We want to find the biaxial strain in the (001) plane that brings the in-plane stress of ZnCdSeS (Pmm2) to -1.82 GPa, give or take 0.20 GPa, using Stillinger-Weber in LAMMPS 22 Jul 2025. Runs can be done at -1.6, -0.8, +0.8 and +1.6 %, but not at any setting in between or beyond.

Our starting point is -0.8 %, which gives -0.88 GPa.

So far the value is too high. Since more stretching needs more tensile stress, the next setting to try is -1.6 %, which gives -1.76 GPa.

This lies within the tolerance, and we stop here after two runs.